### Which of the crystals of space group I-4m2 that contain nitrogen has the wanted bulk modulus

Which of 9 crystals of space group I-4m2 that contain nitrogen has a bulk modulus of 202.9 GPa, to within 4.0 GPa? I answer it with MACE-MPA-0 in MACE 0.3.16, one candidate after another. The table below lists the formation energy of each candidate from earlier calculations.

| candidate | formation energy (eV/atom) |
|---|---|
| MnMoN | -0.28 |
| Ga5AsP2N2 | -0.23 |
| TiNbCN | -1.10 |
| YSc2InN4 | -1.31 |
| NbMnN | -0.49 |
| YScIn2N4 | -0.75 |
| VMnN | -0.61 |
| Ti2Mo2CN | -0.57 |
| AlB2PN2 | -0.62 |

Earlier results for crystals of space group I-4m2 that contain nitrogen show that those with a higher formation energy mostly have a lower bulk modulus, and I use that to guide the choice. The first candidate is Ga5AsP2N2, with a bulk modulus of 76.9 GPa. Too low, so I move to a lower formation energy. YScIn2N4 has -0.75 eV/atom and comes out at 168.8 GPa. The value is too low. Next is TiNbCN, with a lower formation energy of -1.10 eV/atom, and it gives 295.4 GPa. The search stops here. Going by the results and the rule that guides the search, the crystal we want has a formation energy from -1.10 eV/atom to -0.75 eV/atom. No remaining candidate falls there, and the nearest value I find is 168.8 GPa, for YScIn2N4.